### Choice of biaxial strain in the (001) plane for a target density of states near the Fermi level in CoPd (Pmma)

I ask at which biaxial strain in the (001) plane the density of states near the Fermi level of CoPd (Pmma) reaches 1.207 states/eV per atom, within 0.010 states/eV per atom, and answer it with PBEsol calculations in VASP 6.6.1. For this question I am restricted to runs at -3, -1.5, 0, +1.5 and +3 %.

The run at 0 % comes first and gives 1.100 states/eV per atom. This lies too low, but from one point I cannot tell which way the setting should move. A second run at -1.5 % gives 1.044 states/eV per atom. From the last two runs, a straight line points to about +2.9 %. At +3 %, the nearest available setting, the result is 1.210 states/eV per atom. That meets the target: at +3 % the value is 1.210 states/eV per atom, after three runs in all.